Question: at which biaxial strain in the (001) plane does Ni2Pd4Ge3 (Amm2) reach a volume per atom of 13.94 Å³, to within 0.02 Å³? The answer comes from r2SCAN calculations run in VASP. Runs exist for -2, -1, 0, +1 and +2 % and for no other settings.

Starting at 0 %, we get 14.08 Å³. So far the result is too high. We know that stretching a crystal usually gives it more volume, so the search moves to -1 %. That run gives 14.00 Å³.

A straight line through the last two runs reaches the target at about -1.8 %. The nearest available setting is -2 %, which gives 13.94 Å³. This lands within the tolerance around the target of 13.94 Å³, so no further runs are needed.